I looked for the pressure that brings the lattice parameter a of K3Sb (P6_3/mmc) to 6.0069 Å, within 0.0200 Å, using vdW-DF2 in SIESTA 5.4.2 and trying one setting after another. Runs are possible only at 0, 1, 2 and 4 GPa, so that is the set of settings to choose from.

To begin with I tried 2 GPa, which gave 5.9243 Å. Since the value was too low and pressure usually shortens the lattice parameters, the sensible next step was 1 GPa. It gave 6.0171 Å. Since this lies within the tolerance, the search was complete after two runs.